The target was a lattice parameter c of 5.004 Å for Sc (hcp), with a tolerance of 0.009 Å, and the setting to find was the pressure. All runs used PBE in CP2K 2026.2. The calculations could only be run at 0, 2, 4 and 6 GPa.

Starting at 0 GPa, I got 5.175 Å. Since pressure usually shortens the lattice parameters and the current value was too high, the next run went to 2 GPa. That run gave 5.111 Å. From a linear estimate based on the last two runs, the target lay at about 5.3 GPa. I used 6 GPa, the nearest setting available, and got 5.000 Å. The result was within the tolerance, which ended the search after three runs.